Sought: the strain along [010] under uniaxial stress at which the volume per atom of TaAlO4 (C2/m) reaches 12.06 Å³, within 0.01 Å³. This is answered by calculations with PBE in VASP. Runs are restricted to the settings -1.5, -1, -0.5 and 0 %.

At -1 %, the first result is 12.03 Å³. The value so far is too low. Since stretching a crystal usually gives it more volume, 0 % was run next. It gave 12.09 Å³. A straight line through the last two runs reaches the target at about -0.50 %. The nearest available setting, -0.5 %, gives 12.06 Å³. With this, the target of 12.06 Å³ is matched within the tolerance. The search ends here.

The table below lists the runs described above, in the sequence in which they were performed.

```
strain (%)  volume per atom (Å³)
-1                         12.03
0                          12.09
-0.5                       12.06
```